Consider PbTeO3 (P2_1/m). Calculations with r2SCAN+rVV10 in VASP are used to find the strain along [010] under uniaxial stress at which its effective electron mass equals 1.89 mₑ, to within 0.01 mₑ. Only the settings -2, -1, 0, +1 and +2 % are open to calculation, so the search proceeds over this list alone.

A first calculation at -2 % yields 1.66 mₑ. With the first setting taken from one end of the range, the value it gives is too low, and so the search can only continue in one direction. Moving on to -1 %, we obtain 1.72 mₑ. The straight line through the two latest runs meets the target at about +1.8 %. Taking the nearest available setting, +2 %, we find 1.89 mₑ. This is within the tolerance of the target, so the search ends here.